In this example we search 10 crystals of 5 elements for one with a band gap of 2.8 eV, within 0.1 eV. Each candidate's band gap is calculated in turn with r2SCAN+rVV10 in VASP 6.6.1. Note for beginners: the structures were not relaxed with the same method. That step was done beforehand with r2SCAN. We can make use of the mean atomic mass, which is known for every candidate and given in this table.

```
candidate,mean atomic mass (u)
Al3GaSbAs2P (Pm),56.7
Rb2NaTi2AgO6 (C2),41.1
Sc2TaNbRu4Si4 (Pm),73.4
AlNi2Cu3AgSn (Pmm2),70.2
KHgCO3F (P-6m2),45.5
Sr3ZrHfTiO9 (Amm2),48.3
HfSi2Ge4SnO16 (Cm),37.5
Al3Ga2InSb4P2 (C2),73.7
CdCu2SiTe3Se (Cm),91.2
YScTaNbO8 (P2),44.6
```

A helpful pattern from earlier results on crystals of 5 elements is that a higher mean atomic mass usually comes with a smaller band gap. We follow it when choosing.

1. We begin with AlNi2Cu3AgSn, which gives a band gap of 0.0 eV.
2. That falls short of the target, so we choose a candidate with a lower mean atomic mass, namely HfSi2Ge4SnO16 at 37.5 u. The calculation gives 2.9 eV.

This is within the tolerance, so this crystal is the one we were looking for.